This search covered 8 crystals that contain nitrogen and sought a band gap of 1.915 eV, within 0.090 eV. Each candidate was calculated individually with RPBE using SIESTA 5.4.2. The calculations were carried out on structures relaxed with PBEsol. The following table contains the mean atomic mass of all candidates, which was known in advance.

```
candidate	structure	mean atomic mass (u)
YScIn2N4	P3m1	52.4
Y2AlGa3N6	P3m1	41.5
GaAlN2	P3m1	31.2
ScInN2	Pna2_1	46.9
Sc3Ta3AlGaN2	Amm2	80.2
HfTiN2	P-3m1	63.6
MnSnPN	P3m1	54.7
ZrMoN2	P-6m2	53.8
```

Among crystals that contain nitrogen, a higher mean atomic mass had mostly gone with a smaller band gap in earlier results, and this was used to select the next candidate. The calculation for Sc3Ta3AlGaN2, the first candidate, yielded 0.000 eV. Since the value fell short of the target, the next candidate was chosen with a lower mean atomic mass. The calculation for MnSnPN (54.7 u) yielded 0.000 eV. As the result was too low, GaAlN2 followed, with a lower mean atomic mass of 31.2 u. It gave 3.098 eV. Drawing a straight line through the last two results gave an estimated mean atomic mass of about 40.2 u. The closest remaining candidate was Y2AlGa3N6, with 41.5 u, which gave 1.149 eV. The search terminated after four runs without identifying the wanted crystal. Its mean atomic mass was constrained by the results and the guiding rule to lie between 31.2 u and 41.5 u, yet the untried candidates all lay outside this range. The result closest to it was 1.149 eV, obtained for Y2AlGa3N6.